For Al4As3P (Amm2), which share of As replaced by C gives a maximum gap near the Fermi level of 1.065 eV, within 0.010 eV? I find out by running PBEsol calculations in GPAW 26.7.0. I can only run the calculations at 0, 5.56, 8.33 and 16.67 %, so the answer must be picked from these settings.

The first calculation is at 8.33 %. It gives 1.030 eV. Since the result is too low and one run shows no direction, I add a run at 5.56 %. It gives 1.061 eV. The result lies within the tolerance, so I am done after two runs.